### Locating a crystal with a specified band gap among crystals that contain gallium

To find a crystal among 16 crystals that contain gallium with a band gap of 1.49 eV, within 0.09 eV, the candidates were calculated one by one with rVV10, using VASP. For each candidate, the volume per atom from earlier calculations is collected in the table below.

```
candidate          volume per atom (Å³)
Al2GaInO6 (R3)                   10.098
GaTlSeS (P-6m2)                  27.246
Ga4BiSb3 (I4mm)                  27.432
Ga2B2PN3 (Pmm2)                  14.029
ScGaIn2O6 (P-6m2)                12.768
V3Ga (Pm-3n)                     13.829
GaB3Sb2N2 (Pmm2)                 15.981
GaSBr (Pmmn)                     23.625
GaP (wurtzite)                   21.123
AlGa2N3 (R3)                     11.567
AlGaSbP (P3m1)                   25.847
CrGa2S4 (P-3m1)                  20.814
GaInP2 (P-4m2)                   23.823
GaS (P6_3/mmc)                   22.237
GaB3P2N2 (Pmm2)                  13.976
Ga2IN (P-6m2)                    22.711
```

Earlier results for crystals that contain gallium showed that those with a larger volume per atom mostly had a smaller band gap, and this guided the choice of candidates.

1. For the first candidate, CrGa2S4, the calculation gave a band gap of 0.00 eV.
2. As the result lay below the target, AlGa2N3 was taken next for its smaller volume per atom of 11.567 Å³, and it gave 2.20 eV.
3. A straight line through the last two results gave about 14.551 Å³ for the volume per atom at the target. The candidate left closest to this was Ga2B2PN3, at 14.029 Å³, and it gave 1.29 eV.
4. Based on a linear estimate from the last two results, the target corresponded to a volume per atom of about 13.488 Å³. Next came V3Ga, the nearest remaining candidate (13.829 Å³), which gave 0.00 eV.
5. The result for V3Ga moved away from the target, against the rule of thumb, which showed that the volume per atom was not all that mattered. The search was continued. Since the result was too low, the next candidate was chosen with a smaller volume per atom. This was ScGaIn2O6 (12.768 Å³), which gave 1.47 eV.

After five runs, ScGaIn2O6 was found to meet the target with 1.47 eV.